### Finding the biaxial strain in the (010) plane that gives Sr2ZrO4 (Pbam) a chosen volume per atom

Which biaxial strain in the (010) plane gives Sr2ZrO4 (Pbam) a volume per atom of 15.51 Å³, within 0.01 Å³? We find out by calculation with rigid-ion Morse in LAMMPS. Only the settings -1, -0.5, 0, +0.5 and +1 % are open to us.

First run: at 0 %, the result is 15.44 Å³. At this point the value is too low. A known fact helps here: stretching a crystal usually gives it more volume. It points the search toward +1 %. The value for +1 % is 15.58 Å³. A linear estimate from the last two runs points to about +0.50 %. The closest setting we can use is +0.5 %. The result there is 15.51 Å³. This meets the target within the tolerance. The search took three runs.

All runs so far are collected below in the order in which they were carried out.

| strain (%) | volume per atom (Å³) |
|---|---|
| 0 | 15.44 |
| 1 | 15.58 |
| 0.5 | 15.51 |